Using UPET 0.3.1 with PET-OMAD-S, we calculate the mean nearest-neighbour distance of 9 crystals that contain fluorine, one at a time, until one reaches 2.169 Å within 0.010 Å. The mean atomic mass is already known for each candidate and is listed below.

\begin{tabular}{lrr}
\hline
candidate & structure & mean atomic mass (u) \\
\hline
PbF2 & P4\_12\_12 & 81.7 \\
Na4BrF3 & Pm-3m & 28.6 \\
Cu2ClF & P4/mmm & 45.4 \\
Li2ZrF6 & P-31m & 24.3 \\
Rb2NaInF6 & Fm-3m & 42.3 \\
NaZnF3 & cubic perovskite & 29.1 \\
ScOF & P2\_1/c & 26.7 \\
LaOF & P4/nmm & 58.0 \\
HfNF & half-Heusler & 70.5 \\
\hline
\end{tabular}

In earlier results for crystals that contain fluorine, candidates with a higher mean atomic mass were mostly those with a larger mean nearest-neighbour distance. This informs which one we try next.

PbF2 comes first, and its mean nearest-neighbour distance is 2.342 Å.

To bring the value down, the search moves to a lower mean atomic mass and takes LaOF (58.0 u), which gives 2.391 Å.

Against expectation, LaOF moved the result away from the target. The mean atomic mass is clearly only part of the picture, and we continue. To bring the value down, the search moves to a lower mean atomic mass and takes NaZnF3 (29.1 u), which gives 2.162 Å.

With this result the crystal meets the target of 2.169 Å, and we stop after three runs.